Tuning the density of BaCO3 (R3m) by strain along [0001] under uniaxial stress

This section locates, by r2SCAN calculations in GPAW 26.7.0, the strain along [0001] under uniaxial stress for which the density of BaCO3 (R3m) equals 4.24 g/cm³ within 0.01 g/cm³. Calculations are available only at 0, +1.5, +3 and +4.5 %.

A first run at +1.5 % returns 4.31 g/cm³. It is known that stretching a crystal usually lowers its density. As the result was too high, the search moved to +3 % and obtained 4.28 g/cm³. The linear estimate from the last two runs places the target near +5.0 %. We run at +4.5 %, the closest available setting, and obtain 4.24 g/cm³. This value falls within the tolerance, and no further runs are needed.